## Picking out a crystal of wanted minimum direct gap from crystals that contain gallium

The goal is a minimum direct gap of 3.026 eV, within 0.070 eV, among 9 crystals that contain gallium. Each candidate is calculated in turn, using LDA in GPAW 26.7.0. Structural relaxation was done separately, with PBE.

The table below lists the mean atomic mass of each candidate, which is already known.

| candidate | structure | mean atomic mass (u) |
|---|---|---|
| AlGaCu2Se4 | I-4 | 67.5 |
| AlGa4As5 | Cm | 68.0 |
| GaInO3 | Pnma | 46.5 |
| YAlGa2N4 | Pm | 38.9 |
| GaHO2 | Pnnm | 25.7 |
| Ga2CdO4 | spinel | 45.1 |
| YSc3Ga2N6 | Pmm2 | 37.3 |
| NbGaO4 | Cmmm | 37.8 |
| Zn2Al2GaInO8 | Pm | 35.5 |

The choice is guided by earlier results for crystals that contain gallium: where the mean atomic mass is higher, the minimum direct gap is mostly smaller.

We start with GaInO3, which gives 1.406 eV. Since the result falls short, the next pick has a lower mean atomic mass: Zn2Al2GaInO8 at 35.5 u, yielding 1.768 eV. Below target, so we choose a lower mean atomic mass. GaHO2 (25.7 u) gives 3.006 eV. Target met: GaHO2 yields 3.006 eV, using three runs in total.